## Mean nearest-neighbour distance of ScN (rock salt) as a function of biaxial strain in the (001) plane

This experiment determines, with r2SCAN in the unnamed plane-wave code, the biaxial strain in the (001) plane at which ScN (rock salt) has a mean nearest-neighbour distance within 0.001 Å of 2.232 Å. The protocol allows calculations at 0, +0.75, +1.5 and +2.25 % and at no intermediate or further settings.

First setting: +0.75 %. Result: 2.240 Å. The value exceeds the target, and one run does not show which way to go, so 0 % is tried next. It gives 2.249 Å. A straight line through the last two runs reaches the target at about +1.42 %. The nearest available setting is +1.5 %, which gives 2.232 Å. That lies within the tolerance, and no further runs are needed.